The bulk modulus of crystals that contain magnesium: locating a crystal with a wanted value

Here it is shown how one of 15 crystals that contain magnesium can be found with a bulk modulus within 4 GPa of 87 GPa. Each calculation is made with SevenNet-l3i5 in SevenNet and covers a single candidate.

The mean nearest-neighbour distance of each candidate is known from earlier calculations and is listed in the following table.

```
candidate            mean nearest-neighbour distance (Å)
Mg3HgTeS3 (Cm)                                     2.541
MgZn2HgTe4 (I-42m)                                 2.730
Mg2GeSnO6 (Cm)                                     1.888
Mg4VO5 (I4/m)                                      2.117
MgTiGeO5 (Amm2)                                    1.896
Li3Mg2In2Ni (P-4m2)                                2.783
MgGa2Se2S2 (C2)                                    2.375
Mg2BiSb3O12 (Cmm2)                                 2.026
MgZnAl4Se8 (F-43m)                                 2.539
MgSc3C (Pm-3m)                                     2.485
Mg3CdHg2Te6 (Pm)                                   2.836
MgZn7Cd2Te10 (Pm)                                  2.705
MgSiAs2 (Pna2_1)                                   2.442
MgZnCdCuO4 (Pm)                                    2.011
YMg4NbO8 (I-4)                                     1.926
```

For crystals that contain magnesium, the mean nearest-neighbour distance and the bulk modulus have mostly moved in opposite directions in earlier results: a larger mean nearest-neighbour distance went with a lower bulk modulus. The next candidate is chosen on this basis.

The first candidate is MgZnCdCuO4, for which a bulk modulus of 102 GPa is obtained. A larger mean nearest-neighbour distance should bring the value down, so Mg2BiSb3O12 is chosen, with 2.026 Å. Its result is 144 GPa. With Mg2BiSb3O12, the search has moved away from the target, contrary to the rule of thumb. Mean nearest-neighbour distance is thus only a rough guide, and further candidates are tried. A larger mean nearest-neighbour distance should bring the value down, so MgSc3C is chosen, with 2.485 Å. Its result is 89 GPa. This crystal is therefore the one that was looked for, and the search is complete.